I want the biaxial strain in the (100) plane at which AlAgS2 (I-42d) has a density of 3.937 g/cm³, to within 0.005 g/cm³. The runs are AM05 calculations in VASP. I can only run the calculations at -2, -1, 0, +1 and +2 %.

Starting point: -1 %, giving 3.993 g/cm³. Stretching a crystal usually lowers its density. With the current value too high, that points me to 0 %, and the run there gives 3.965 g/cm³. The linear estimate from the last two runs is about +1.0 %. Nearest setting available: +1 %. Result: 3.939 g/cm³. That is within the tolerance, so I stop here after three runs.